This search varies the share of Fe replaced by Mn for Fe (fcc). The target Young's modulus is 395.0 GPa, within 10.0 GPa. Each run is a calculation with PET-OMAD-S in UPET 0.3.1. The choice of setting is limited to 0, 25, 50, 75 and 100 %.

First run at 75 %. Result: 324.6 GPa. This is too low. The direction is not yet known, so a second run is made at 100 %. It gives 217.8 GPa. Drawing a straight line through the last two results points to about 59 %. The next run is at 50 %, the nearest possible. It gives 391.8 GPa. This is within the tolerance. The search ends.